The pressure is sought at which Al2Ga4P3N3 (P3m1) has a volume per atom of 15.0 Å³, with a tolerance of 0.1 Å³. Calculations with PBEsol in VASP 6.6.1 decide the question. Runs can be performed at 0, 3, 6 and 9 GPa, and at no other setting.

A first calculation at 6 GPa returns 14.6 Å³.

The setting 3 GPa is chosen next, since the value so far is too low and pressure lowers the volume per atom. The calculation at 3 GPa gives 15.0 Å³.

The tolerance is met, and no further runs are needed. The search took two runs.